Which of 10 crystals that contain aluminium has a formation energy of -0.61 eV/atom, within 0.03 eV/atom? The formation energy is calculated with LDA in CP2K, one candidate at a time.

The volume per atom of every candidate is known from earlier calculations:

\begin{tabular}{lr}
\hline
candidate & volume per atom (Å³) \\
\hline
Al4CoNi (R-3m) & 14.2 \\
AlGaIn2Se6 (P-6m2) & 23.9 \\
GaAlN2 (P4/mmm) & 8.7 \\
Al2In3P5 (Imm2) & 22.8 \\
AlSbAs2 (P-4m2) & 26.8 \\
AlGa2InP4 (Cm) & 21.0 \\
AlGa3P4 (Cm) & 19.8 \\
Al3SbAsN (P3m1) & 19.5 \\
Al4Sb3P (Pmm2) & 26.0 \\
ZrAl2PbO6 (I-42m) & 10.0 \\
\hline
\end{tabular}

Among crystals that contain aluminium, earlier results link a larger volume per atom to a higher formation energy in most cases. The search uses this. For Al3SbAsN, the first candidate, the formation energy comes out as -0.31 eV/atom. A smaller volume per atom should lower the result, so ZrAl2PbO6 (10.0 Å³) follows and gives -2.89 eV/atom. This is too low, so the next candidate has a larger volume per atom: Al4CoNi, at 14.2 Å³. It gives -0.38 eV/atom. After three runs, the search stops without a result. The results and the search rule place the wanted volume per atom between 10.0 Å³ and 14.2 Å³. None of the untried candidates lies in this interval. The nearest value came from Al4CoNi: -0.38 eV/atom.